We now ask which of 12 crystals that contain selenium has a Debye temperature of 206.15 K, within 5.00 K. The Debye temperature is calculated with PET-MAD-S 1.6+D3(BJ) in UPET, one candidate at a time. For every candidate the mean atomic mass is known in advance, as listed below.

```
candidate	structure	mean atomic mass (u)
Zn3CdSeS3	P3m1	60.46
Rb8SeS3	Pm-3m	71.57
Cd2TeSe	R3m	107.85
Cd2TeSe	Pmn2_1	107.85
Zn2BeHg3Se6	Cm	101.28
Cd8TeSe7	P3m1	98.73
ScAlGa2Se6	R3	68.52
Hg4Te3Se	P-43m	158.02
AlAuSeS	Cc	83.75
Mg2Cd2SeS3	Pmm2	56.07
Ca2SeS	P4/mmm	47.80
In4SeS3	Pm	79.30
```

For crystals that contain selenium, earlier results suggest a simple trend: the mean atomic mass and the Debye temperature tend to move in opposite directions, so a higher mean atomic mass mostly means a lower Debye temperature. We let this trend guide the search. We begin with ScAlGa2Se6, which gives 250.19 K. This is too high, so we turn to a crystal with a higher mean atomic mass: AlAuSeS, whose mean atomic mass is 83.75 u. It gives 203.77 K. This crystal is the one we were looking for, so the search ends here.